The aim is to find, among 11 crystals that contain sodium, one with a bulk modulus of 83 GPa within 5 GPa. Candidates are calculated one by one using PBE in the unnamed plane-wave code. Each candidate's mean nearest-neighbour distance has already been calculated. The values are summarised in the table below.

```
candidate	structure	mean nearest-neighbour distance (Å)
NaLaZrTiO6	P2/m	2.11
Na2CdPb	F-43m	3.25
Na2Au2GePb	Cm	2.81
NaSbO3	R-3	2.08
Na2HgSI	P4/mmm	2.89
Na3LiO2	Ibam	2.16
NaMnO2	C2/m	2.04
NaLaZr2O6	P4/mmm	2.23
Na3SI	Pm-3m	2.88
Na2LiTlTe3	P4/mmm	3.07
Na3CuCl4	P-43m	2.50
```

Among crystals that contain sodium, a larger mean nearest-neighbour distance has mostly gone with a lower bulk modulus in earlier results. The search uses this to decide which candidate to try.

1. First, NaSbO3 is calculated, giving 71 GPa.
2. The last result is short of the target, so the search moves to NaMnO2, which has a smaller mean nearest-neighbour distance (2.04 Å). It returns 82 GPa.

The result for NaMnO2, 82 GPa, lies close enough to 83 GPa, and the search ends after two runs.